Sr2ZrHfO6 (I4/m): setting the volume per atom by biaxial strain in the (110) plane

Our goal here: a volume per atom of 13.55 Å³ for Sr2ZrHfO6 (I4/m), within 0.03 Å³, by choosing the right biaxial strain in the (110) plane. All runs are done with PBE in SIESTA. Runs can only be done at the following settings: -3, -2, -1 and 0 %.

The first run, at 0 %, gives 14.12 Å³. We know that stretching a crystal usually gives it more volume. With the current value too high, that points towards -2 %, and the run there gives 13.71 Å³.

Fitting a straight line to the last two points gives about -2.8 %. The closest setting we can use is -3 %, with a result of 13.53 Å³. The result lies within the tolerance, which completes the search.

For reference, here are all of the runs in the order they were carried out.

```
strain (%)	volume per atom (Å³)
0	14.12
-2	13.71
-3	13.53
```